AlOs (CsCl type), volume per atom. Want 12.844 Å³, within 0.090 Å³. Will scan share of Os replaced by Co. PBEsol calculations in GPAW. The available settings are 0, 25, 50, 75 and 100 %. Nothing in between can be run.

First calculation at 75 % gives 11.998 Å³. Too low. Probe at 100 % to find the direction. It gives 11.331 Å³. A line through the last two points hits the target near 43 %. Closest option is 50 %. Got 12.568 Å³.

Closer, still short. Further to 0 %. Result: 13.431 Å³. From a straight line through the last two results: about 34 %. Nearest setting, 25 %, gives 13.043 Å³. Target 12.844 Å³ sits between 25 % and 50 %. No available setting in between. Neither result is within the tolerance. Closest: 25 %, 13.043 Å³. Straight-line estimate for the target: about 35 %.

The runs above, listed in order:

| share replaced (%) | volume per atom (Å³) |
|---|---|
| 75 | 11.998 |
| 100 | 11.331 |
| 50 | 12.568 |
| 0 | 13.431 |
| 25 | 13.043 |